The aim is the share of Ta replaced by Nb at which Ta2O5 (Pbam) has a formation energy of -2.9257 eV/atom (tolerance 0.0070 eV/atom). Runs were done with r2SCAN in VASP 6.6.1. The setting can only take the values 0, 25, 50, 75 and 100 %.

The initial calculation at 0 % gives -2.9981 eV/atom. Too low at the extreme setting means the remaining settings are all on one side. The next run uses 25 % and returns -2.9622 eV/atom.

The last two runs, joined by a straight line, reach the target at roughly 50 %. At 50 %, the nearest possible setting, the result is -2.9262 eV/atom. This meets the target within the tolerance. Total: three runs.